**Using the share of S replaced by Se to reach a target lattice parameter c for WMo3S8 (Imm2)**

Suppose we need the lattice parameter c of WMo3S8 (Imm2) to be 5.68 Å, to within 0.01 Å. At which share of S replaced by Se does that happen? Calculations with rVV10 in the unnamed code can tell us. In this tutorial, the only settings we can run are 0, 12.5, 50, 75 and 100 %.

To begin, a run at 12.5 % yields 5.60 Å. Too low so far. One run is not enough to tell the direction, so the next calculation is at 75 %, giving 5.75 Å.

Using a straight line through the two latest results, the estimate is about 46 %. The closest setting we can use is 50 %, and it yields 5.68 Å. That is within the tolerance of the target, so the search is finished.